Which of 12 aluminium vacancies has a defect formation energy of 6.277 eV, to within 0.100 eV, is determined by calculating one candidate after another with PBEsol in GPAW.

The candidates are listed below together with their maximum shift of a host atom, taken from earlier calculations.

| candidate | crystal structure | defect | max. shift of a host atom (Å) |
|---|---|---|---|
| AlGaAg2Se4 | I-4 | Al vacancy, cell of 31 atoms | 0.374 |
| Al2AsP | R3m | Al vacancy (next to 1 As and 3 P), −1% biaxial strain in the (0001) plane, cell of 27 atoms | 0.356 |
| Ti2TaAl5 | P4/mmm | Al vacancy (next to 8 Al and 4 Ti), cell of 31 atoms | 0.046 |
| LiAlH4 | Cmm2 | Al vacancy, +0.75% biaxial strain in the (110) plane, cell of 47 atoms | 0.671 |
| La3Al11 | Immm | Al vacancy (10-fold site), cell of 27 atoms | 0.217 |
| AlMoB | Cmcm | Al vacancy, cell of 29 atoms | 0.234 |
| Al5GaAs6 | Pmm2 | Al vacancy (site 2 of 3), cell of 23 atoms | 0.317 |
| Ti2AlGa | Cmmm | Al vacancy, +0.75% biaxial strain in the (100) plane, cell of 31 atoms | 0.049 |
| TaNbAl6 | C2/m | Al vacancy (next to 8 Al, 2 Nb and 2 Ta), cell of 23 atoms | 0.068 |
| Al2CuS4 | – | Al vacancy (4-fold site), sheet, cell of 27 atoms | 0.313 |
| Al2SbP | P-4m2 | Al vacancy, cell of 31 atoms | 0.530 |
| NbAl6W | C2/m | Al vacancy (next to 8 Al, 2 Nb and 2 W), cell of 23 atoms | 0.106 |

Among aluminium vacancies, earlier results indicate that the defect formation energy is mostly higher where the maximum shift of a host atom is larger. This trend was used in selecting candidates.

The calculation for the Al vacancy in La3Al11, chosen as the first candidate, gives 1.132 eV. This result is too low, so a crystal with a larger maximum shift of a host atom is taken next: the Al vacancy in LiAlH4, with a maximum shift of a host atom of 0.671 Å. It gives 6.329 eV. This is within the tolerance of the target, 6.277 eV, and this crystal is therefore identified as the one sought. The search ended after two runs.